This search looks for the share of Si replaced by C giving Si (Ia-3) a mean nearest-neighbour distance of 1.7749 Å, with a tolerance of 0.0400 Å. Each run is a PBE calculation in GPAW. Runs can only be done at 0, 12.5, 50, 75 and 100 %. Nothing in between is available.

A first calculation at 0 % comes out at 2.3412 Å. Value too high on the first run, at the limit of the range. With only one side left to try, 12.5 % is the obvious next step. It returns 2.0968 Å. The value moved towards the target without reaching it, so we go further, to 50 %, and get 1.7530 Å. Inside the tolerance, so no further runs are needed. Three runs in all. For the record, interpolation gives about 47.6 % as the setting for exactly 1.7749 Å.